## Which pressure gives Ba (bcc) the wanted volume per atom

The goal is the pressure at which Ba (bcc) has a volume per atom of 53.4 Å³, to within 1.0 Å³. Runs use revTPSS in VASP 6.6.1. The calculations can be run at 0, 1.5, 3, 4.5 and 6 GPa and at no other settings.

We start at 0 GPa and obtain 61.5 Å³. The value so far is too high. Since pressure lowers the volume per atom, the next setting is 3 GPa, which gives 48.2 Å³.

From a linear estimate the target lies at about 1.8 GPa. Running at the nearest setting, 1.5 GPa, yields 53.5 Å³. The run at 1.5 GPa gives 53.5 Å³, which meets the target of 53.4 Å³. In total this needed three runs.

The following table gives every run from this page in the order it was made.

| pressure (GPa) | volume per atom (Å³) |
|---|---|
| 0 | 61.5 |
| 3 | 48.2 |
| 1.5 | 53.5 |